Pressure as a handle on the lattice parameter a of TaPtS4 (P2/m)

What we want is the pressure at which TaPtS4 (P2/m) has a lattice parameter a of 5.4616 Å, give or take 0.0100 Å. To find it, we run PBE+D3(BJ) calculations in VASP. The runs available to us cover 0, 0.5, 1 and 1.5 GPa, and nothing in between.

Our first run is at 0 GPa, and it returns 5.4897 Å. With the value too high, and given that pressure usually shortens the lattice parameters, the next setting to try is 1 GPa. It gives 5.3958 Å. Drawing a straight line through these two points, the target falls at roughly 0.30 GPa. We go to 0.5 GPa, the closest setting we can use, and get 5.4396 Å. Neither 0 GPa nor 0.5 GPa gets within the tolerance, even though 5.4616 Å lies between their results and they are neighbouring settings. So no setting fits. 0.5 GPa is the nearer one at 5.4396 Å, and a straight-line estimate gives about 0.28 GPa.